At which strain along [110] under uniaxial stress does the transverse strain of Zr2HfTiO8 (I-4) reach -1.03 %, within 0.10 %? This was determined by PBEsol calculations in Quantum ESPRESSO 7.5. Calculations are available only at -2, -1, +1 and +2 %.

The first run, at -2 %, gives 1.00 %. The result up to this point is too high. Given that a crystal that is stretched in one direction usually shrinks across it, the setting +1 % is taken next, and it gives -0.52 %. From a linear estimate based on the last two runs, about +2.0 % is expected to give the target. The calculation is therefore run at +2 % and returns -0.98 %. This result is close enough to the target, within the stated tolerance, and the search ends at this point.

For reference, the runs are summarised below in the order of their execution.

\begin{tabular}{lr}
\hline
strain (\%) & transverse strain (\%) \\
\hline
-2 & 1.00 \\
1 & -0.52 \\
2 & -0.98 \\
\hline
\end{tabular}